# Setting the static permittivity of HfSnS4 (P-3m1) with the biaxial strain in the (0001) plane: a worked example

Here is our question. At which biaxial strain in the (0001) plane does the static permittivity of HfSnS4 (P-3m1) reach 22.13, within 0.06? We answer it with PBE+D3(BJ) calculations in the unnamed plane-wave code. Only the following settings can be chosen for a run: -1.2, 0, +1.2 and +2.4 %.

Let us start with 0 %. The result is 22.25. The target is lower than this. With only one run, the direction is unknown. So we also calculate at -1.2 %, which yields 22.10. This value lies within the tolerance. The search ends after two runs.